**Tuning the maximum zone-centre phonon frequency without LO shift of Si4SnC5 (P3m1) by biaxial strain in the (11-20) plane**

For Si4SnC5 (P3m1), the maximum zone-centre phonon frequency without LO shift depends on the biaxial strain in the (11-20) plane. This search finds the biaxial strain in the (11-20) plane that gives a maximum zone-centre phonon frequency without LO shift of 815 cm⁻¹, within 2 cm⁻¹. The calculations are done with MACE-MPA-0+D3(BJ) in MACE 0.3.16. Runs are possible only at the following settings: 0, +0.5, +1 and +1.5 %.

The search starts at +1 %. The result is 825 cm⁻¹. The result lies above the target. The direction of change is not yet known. The next run, at 0 %, gives 847 cm⁻¹. A straight line through the last two runs reaches the target at about +1.45 %. The nearest available setting is +1.5 %. The run at +1.5 % gives 814 cm⁻¹. This meets the tolerance. The workflow ends the search.